The search seeks, among 13 crystals that contain chlorine, one with a minimum direct gap of 1.611 eV to within 0.200 eV, calculating each candidate in turn with PBE0@PBE in GPAW. The calculations use structures relaxed earlier with PBE+D3(BJ). The candidates, with their known mean atomic mass:

| candidate | structure | mean atomic mass (u) |
|---|---|---|
| HfSnCl8 | P2 | 58.08 |
| InTeCl | P6_3mc | 92.62 |
| CdCl2 | P-4m2 | 61.10 |
| Ag4I2BrCl | I4mm | 100.08 |
| CaMgPCl | R3m | 32.70 |
| YTeCl | P6_3mc | 83.99 |
| Mg2ZnCl6 | C2/m | 36.30 |
| Zn2BrCl3 | P3m1 | 52.84 |
| MgCdCl4 | P2/c | 46.42 |
| Sb2I3Cl3 | P31m | 91.32 |
| CdBiClO2 | P2_1/m | 77.77 |
| BiSeCl | Pnma | 107.80 |
| AgAuICl | Pmm2 | 116.80 |

Candidates are selected according to a trend among crystals that contain chlorine: earlier results show that a higher mean atomic mass mostly goes with a smaller minimum direct gap. CaMgPCl is taken first and gives 3.353 eV. To lower the result, HfSnCl8, with a higher mean atomic mass of 58.08 u, is calculated next: 4.513 eV. Contrary to the rule of thumb, HfSnCl8 departs further from the target, showing that mean atomic mass does not decide alone. To lower the result, BiSeCl, with a higher mean atomic mass of 107.80 u, is calculated next: 3.073 eV. Too high, so the search turns to a higher mean atomic mass, choosing AgAuICl (116.80 u), which gives 1.713 eV. The search ends here, as this crystal fulfils the requirement.